At which biaxial strain in the (001) plane does the volume per atom of CdTe (zinc blende) reach 34.520 Å³, within 0.040 Å³? We answer this with PET-OMAD-S calculations in UPET. The workflow accepts only -2.4, -1.2, 0 and +1.2 % as settings, so the answer has to come from this list.

Our first run uses 0 % and returns 34.268 Å³.

With the value too low, we turn to +1.2 %, because stretching a crystal usually gives it more volume. This run gives 34.506 Å³. The result falls within the tolerance, and we stop after two runs.